The question is which strain along [010] under uniaxial stress gives NaSbO3 (Cmcm) a minimum direct gap of 1.20 eV, within 0.01 eV. It was answered by calculations with optB88-vdW in CP2K. Structures were relaxed with r2SCAN first, and the properties were then calculated on those fixed structures with a different method. Calculations are available only at the following settings: -2, -1, 0, +1 and +2 %.

A first calculation at 0 % yields 1.09 eV. The value is below the target. With only one point the direction is not yet known, so we tried +2 % next and got 0.99 eV. From the last two runs, a linear estimate places the target at about −2.2 %. At −2 %, the closest available setting, the result is 1.20 eV. The search is finished: the result lies within the tolerance, reached in three runs.